A wanted uniaxial stress for Al2Au (antifluorite) by adjusting the strain along [001] under uniaxial stress

The aim is the strain along [001] under uniaxial stress at which Al2Au (antifluorite) has a uniaxial stress of 0.6 GPa, to within 0.1 GPa. Calculations use PBEsol in SIESTA 5.4.2. The available settings are -1.6, -0.8, +0.8 and +1.6 %. No other setting can be run.

First, -1.6 %: the run gives -1.3 GPa. It is known that more stretching needs more tensile stress. Because the current value is too low, the next run used -0.8 % and obtained -0.6 GPa. A linear estimate puts the target at roughly +0.57 %, so the next run is at +0.8 %, the closest setting. It gives 0.6 GPa. That result is within the tolerance, and the search stops after three runs.